Locating the biaxial strain in the (0001) plane at which SiC (P6_3mc) attains a prescribed strain normal to the plane

The question here is at which biaxial strain in the (0001) plane the strain normal to the plane of SiC (P6_3mc) reaches -0.608 %, within 0.100 %, and calculations with EDIP in LAMMPS are used to answer it. The search is confined to the settings -2.4, -1.2, +1.2 and +2.4 %, since these are the only ones at which a run can be made.

We begin at +2.4 %, where the calculation gives -1.299 %. It is known that a crystal that is stretched in a plane usually gets thinner across it. With the current value too low, this fixes the side on which the search must continue, and the run with -1.2 % returned 0.570 %. On a linear estimate based on the last two runs the target lies at roughly +1.1 %. Of the settings available, +1.2 % comes closest, and there the result is -0.623 %. With this value inside the tolerance, the search comes to an end.

For reference, the table below lists every run discussed so far, arranged in the sequence in which each was made.

| strain (%) | normal strain (%) |
|---|---|
| 2.4 | -1.299 |
| -1.2 | 0.570 |
| 1.2 | -0.623 |